# Locating the target Debye temperature in a screen of crystals of three elements

Using PET-OMat-S in UPET 0.3.1, we calculate the Debye temperature of 12 crystals of three elements one by one until one reaches 259 K within 10 K.

Earlier calculations have already provided the volume per atom of every candidate:

```
candidate  structure  volume per atom (Å³)
Ta3NbCo8        P3m1                 12.65
GaBP2           P3m1                 16.01
In5As2N3       I-4m2                 20.79
Al5BiSb4         R3m                 30.84
VPbO4           Cmmm                 12.38
CoNiPt2        I-4m2                 13.41
ScAl5N6         P3m1                 11.26
IrRu3Si4          Pm                 13.73
NbReW2          P4mm                 16.37
TaVC2            R3m                 12.85
ScAlP2          P3m1                 23.51
CoRhRu          Imm2                 12.83
```

The choice is guided by earlier results for crystals of three elements: there, a larger volume per atom mostly means a lower Debye temperature.

Starting with IrRu3Si4, we obtain a Debye temperature of 477 K. Since the value is too high, we pick In5As2N3, whose volume per atom is larger at 20.79 Å³. The result is 258 K. With the target, 259 K, met, this is the crystal sought. The search ends after two runs.